The change in volume per atom should be -1.10 %, within 0.20 %. Candidates: 12 point defects in crystals that contain antimony, calculated in turn with PBEsol in CP2K.

The table lists the distance to the site's neighbours of each candidate, taken from earlier calculations.

| candidate | crystal structure | defect | mean distance to neighbours (Å) |
|---|---|---|---|
| TaNbSb2 | Imm2 | 11.1% W | 2.781 |
| KSb | P2_1/c | Rb-doped, cell of 32 atoms | 3.818 |
| NbFeSb | half-Heusler | Se-doped, cell of 24 atoms | 2.483 |
| GaIn4SbP4 | R3m | O-doped, cell of 30 atoms | 2.252 |
| CaSb2 | Cmcm | Ge-doped, cell of 24 atoms | 3.069 |
| AlBSb2 | R3m | Hg-doped, cell of 28 atoms | 2.714 |
| ZnSnSb2 | I-42d | Ge-doped, cell of 40 atoms | 2.724 |
| GaSb | zinc blende | Pb-doped, cell of 32 atoms | 2.948 |
| InPd2Sb | P4/mmm | 25% Al | 2.622 |
| In4SbAs2N | Pmm2 | 12.5% C | 2.201 |
| AlGaIn2Sb4 | Pmm2 | Mg-doped, cell of 32 atoms | 2.795 |
| Ga3InSb4 | P-43m | Cd-doped, cell of 32 atoms | 2.763 |

The choice of candidates follows a trend seen earlier for point defects in crystals that contain antimony. Those with a larger distance to the site's neighbours mostly have a larger change in volume per atom.

Run 1, InPd2Sb with 25% Al: -3.29 %. Below target. Next is Ge-doped CaSb2, with a larger distance to the site's neighbours of 3.069 Å: -1.01 %. The search ends with Ge-doped CaSb2 at -1.01 %. Target -1.10 %, two runs in total.